This section asks one question. What strain along [010] under uniaxial stress gives RuAs2 (Pnnm) a maximum zone-centre phonon frequency without LO shift of 287.6 cm⁻¹, within 0.6 cm⁻¹? Runs with PBE in CP2K settle it. We can compute results at -1.5, -0.75, 0, +0.75 and +1.5 %, and at no other setting.

At 0 %, the first run yields 292.4 cm⁻¹.

The value is too high. A single run gives no direction, so we try -1.5 %. The result is 299.2 cm⁻¹.

By a linear estimate from the last two runs, the target lies near +1.06 %. The closest setting is +0.75 %. Its result is 289.0 cm⁻¹.

The value moved the right way but has not reached the target. We continue to +1.5 %. It yields 285.9 cm⁻¹.

No setting meets the target of 287.6 cm⁻¹. It falls between the results for +0.75 % and +1.5 %, which are neighbours. Both miss the tolerance. +0.75 % comes closest, at 289.0 cm⁻¹. Linear interpolation places the target near +1.09 %.